# Search over biaxial strain in the (100) plane for a set density of states near the Fermi level of Ti5CoSb2 (I4/mcm)

The density of states near the Fermi level of Ti5CoSb2 (I4/mcm) should come to 1.22 states/eV per atom (tolerance 0.01 states/eV per atom). The biaxial strain in the (100) plane is varied, and each setting is calculated with PBE in the unnamed code. The available settings are -3, -1.5, 0, +1.5 and +3 %, and no others can be run.

Beginning with 0 %, the value comes out at 1.28 states/eV per atom. Since the value is too high and the trend is unknown, a test run follows at +1.5 %: 1.30 states/eV per atom. A straight line through the last two runs reaches the target at about −4.5 %. The nearest available setting is −3 %, which gives 1.22 states/eV per atom. That is within the tolerance of the target, so the search stops here.

In the order they were carried out, the runs were as follows.

```
strain (%)  DOS within 0.4 eV of the Fermi level (states/eV per atom)
0                                                                1.28
1.5                                                              1.30
−3                                                               1.22
```